**Finding a wanted Young's modulus among crystals of four elements**

Among 11 crystals of four elements, I wanted to find one with a Young's modulus of 163 GPa, allowing 8 GPa. Rather than calculating all of them, I computed the Young's modulus with PBE in CP2K for one candidate after another.

The following table summarises the formation energy of each candidate, taken from calculations carried out earlier.

```
candidate   structure  formation energy (eV/atom)
AlInSbP          Pmm2                      -0.226
Li3NbTe3S         R3m                      -0.864
LaSc2S4Cl      P4/mmm                      -1.979
Na2TaNbO6        P4/m                      -2.601
Y2ScAlN4        P-42m                      -1.361
GaInCu2O4       P-3m1                      -1.136
Ba2TiTaO6      P4/mmm                      -3.061
YPbPS          P4/mmm                      -1.075
Pb6TeSe3S2         Cm                      -0.507
LaTaGe2O8       I-4m2                      -2.204
ScGaAsN          P3m1                      -0.886
```

In earlier results for crystals of four elements, the formation energy and the Young's modulus have mostly moved in opposite directions, a higher formation energy going with a lower Young's modulus. I follow this trend in picking the next candidate.

I began with YPbPS, for which the Young's modulus comes out as 106 GPa. This is too low, so I turned to a crystal with a lower formation energy: LaSc2S4Cl, whose formation energy is -1.979 eV/atom. It gives 44 GPa. The result for LaSc2S4Cl moved away from the target, contrary to the rule of thumb, so the formation energy is evidently not all that matters. I continue the search nonetheless. As the value is too low, I went on to Ba2TiTaO6, whose formation energy of -3.061 eV/atom is lower. The calculation gives 250 GPa. On a linear estimate, the target corresponds to a formation energy of about -2.604 eV/atom. Among the candidates not yet tried, Na2TaNbO6 is closest with -2.601 eV/atom. Its result is 264 GPa. Contrary to expectation, Na2TaNbO6 moves the result away from the target. The formation energy is thus only a partial guide, but I keep to the search. Since the value exceeds the target, the next candidate should have a higher formation energy. I chose LaTaGe2O8 (-2.204 eV/atom) and obtained 164 GPa. LaTaGe2O8 meets the target of 163 GPa with 164 GPa, after five runs.